## Matching a required formation energy within a set of crystals that contain magnesium

The task is to pick out, from 14 crystals that contain magnesium, a crystal whose formation energy is -1.431 eV/atom within 0.080 eV/atom. Candidates are run one after another with PBE in the unnamed code.

Earlier calculations already give the mean nearest-neighbour distance of every candidate. Listed below.

```
candidate	structure	mean nearest-neighbour distance (Å)
MgO	zinc blende	2.00
BaMgGa4	Pmmm	2.76
MgZnIN	R3m	2.41
Mg4SiGeSn2O12	R3	1.93
MgZn4CoO6	P3m1	1.99
CaMgNb2P4	P4/mmm	2.60
MgZnCd2O4	P3m1	2.05
Mg2ZnGeO4	R3m	2.17
Mg5Zn2Al	Amm2	2.96
LiMg	CsCl type	2.97
MgZn2O3	P2_1/m	2.13
MgZnSe2	R3m	2.51
MgNi4S8	R-3m	2.30
Mg3ZnCd2Hg2Se8	Cm	2.59
```

Past results for crystals that contain magnesium: where the mean nearest-neighbour distance is larger, the formation energy is mostly higher too. Choosing candidates on that basis.

The first crystal calculated is MgNi4S8, giving -0.386 eV/atom. Going to a smaller mean nearest-neighbour distance because the value is too high: Mg4SiGeSn2O12, mean nearest-neighbour distance 1.93 Å, result -2.159 eV/atom. Linear estimate from the last two results: target near a mean nearest-neighbour distance of 2.08 Å. Closest remaining candidate is MgZnCd2O4 (2.05 Å). Result: -1.465 eV/atom. This crystal meets the target of -1.431 eV/atom. Search ended after three runs.